Which of the crystals of space group P2/m has the wanted density

The search covers 12 crystals of space group P2/m for a density of 5.7 g/cm³, within 0.3 g/cm³. Each candidate is run separately with MACE-MPA-0 in MACE.

Known mean atomic mass of the candidates:

```
candidate   mean atomic mass (u)
ScAlGa2N4                     33
Al5Hg                         56
Al3In3Ni4                     66
MnFe2Ni3                      57
Co4PdPt2Ru                   104
NiPtRu2                      114
ZrPtAs2Cl2                    85
CrCoSn2                       87
ZrHfNb2O8                     49
TiTa5Ru6                     130
Li2GaInO4                     33
Ti3Nb2Ru5                     83
```

For crystals of space group P2/m, earlier results suggest that the density is mostly higher where the mean atomic mass is higher, so the choice follows the mean atomic mass.

The first candidate, MnFe2Ni3, gives 8.2 g/cm³. This is too high. The next candidate should have a lower mean atomic mass. ScAlGa2N4, at 33 u, gives 5.6 g/cm³. The result meets the target of 5.7 g/cm³, which ends the search with this crystal.